Finding among crystals of space group R3m a crystal with a target minimum optical phonon frequency

We searched among 12 crystals of space group R3m for one with a minimum optical phonon frequency of 110 cm⁻¹, within 4 cm⁻¹, calculating the minimum optical phonon frequency of one candidate at a time with PET-MAD-S 1.6 in UPET 0.3.1. The volume per atom of each candidate was already known from earlier calculations and is listed below.

| candidate | volume per atom (Å³) |
|---|---|
| Mg3Hg2SeS4 | 24.74 |
| TiWPC | 12.69 |
| Ti4TaC2N3 | 10.02 |
| SiGe3Sn | 24.60 |
| LuAuPF | 16.36 |
| Al2Ga3Sb3As2 | 26.41 |
| HfSi4GeN8 | 9.39 |
| Ga6InSb7 | 29.78 |
| MgZnTe2 | 31.02 |
| ScInN2 | 15.08 |
| La3AgIr8 | 18.68 |
| Ga5As4P | 22.28 |

For crystals of space group R3m, earlier results indicated that a larger volume per atom mostly went with a lower minimum optical phonon frequency. We used this to choose among the candidates.

We began with MgZnTe2 and obtained 43 cm⁻¹. The last value fell short of the target, so Ga5As4P, with its smaller volume per atom of 22.28 Å³, was calculated next, giving 46 cm⁻¹. Since the value was below the target, the search moved to a smaller volume per atom with TiWPC, at 12.69 Å³, which gave 193 cm⁻¹. According to a straight line through the two latest points, the target corresponded to a volume per atom near 18.10 Å³. We chose La3AgIr8, whose volume per atom of 18.68 Å³ came closest, and obtained 44 cm⁻¹. Drawing a straight line through the last two results, we estimated that the target lay at a volume per atom of about 16.03 Å³. The closest remaining candidate was LuAuPF (16.36 Å³), which gave 78 cm⁻¹. From the last two results, a linear estimate gave a volume per atom of about 14.18 Å³. Of those not yet calculated, ScInN2 was nearest at 15.08 Å³. It gave 108 cm⁻¹. This crystal fell within the tolerance, so the search was complete after six runs.